The strain along [0001] under uniaxial stress at which Li9Ge4 (P6_3/mmc) reaches a target mean nearest-neighbour distance

The question was at which strain along [0001] under uniaxial stress the mean nearest-neighbour distance of Li9Ge4 (P6_3/mmc) comes to 2.5991 Å, within 0.0040 Å. We answered it with PET-MAD-S 1.6 calculations in UPET. The accessible settings are restricted to -2.4, -1.2, 0, +1.2 and +2.4 %.

The starting point was 0 %, which gave 2.5804 Å. So far the result is too low. It is known that stretching a crystal usually moves its atoms apart. The search therefore moves to +2.4 %. There the value is 2.6122 Å.

Drawing a straight line through the last two results gives about +1.4 % for the target. The closest setting available, +1.2 %, gave 2.5964 Å. This meets the tolerance. In total, the search required three runs.